SiGe (R3m): locating a target density as a function of biaxial strain in the (0001) plane

The biaxial strain in the (0001) plane required for the density of SiGe (R3m) to reach 3.788 g/cm³, within a tolerance of 0.007 g/cm³, is located by a series of PBE runs in CP2K. Runs could be performed at 0, +0.8, +1.6 and +2.4 % only.

At +0.8 %, a value of 3.737 g/cm³ is obtained. The current value was too low. Given that stretching a crystal usually lowers its density, a run at 0 % was carried out, and 3.786 g/cm³ was found. This result is within the tolerance, so the search was concluded.